The aim was to find the biaxial strain in the (110) plane at which the volume per atom of FeNi (P4/nmm) reached 11.28 Å³, within 0.01 Å³. This was determined by calculations with PET-OMat-S in UPET. No settings other than -2, -1, 0, +1 and +2 % could be used for the runs.

The initial setting was 0 %, for which 11.20 Å³ was obtained. The current value was too low, and because stretching a crystal usually gives it more volume, the search turned to the side this implied. At +1 % the result was 11.24 Å³. A linear estimate from the last two runs placed the target near +2.0 %. The run was made at the closest available setting, +2 %, and gave 11.28 Å³. This met the target of 11.28 Å³ within the tolerance, and no further runs were made.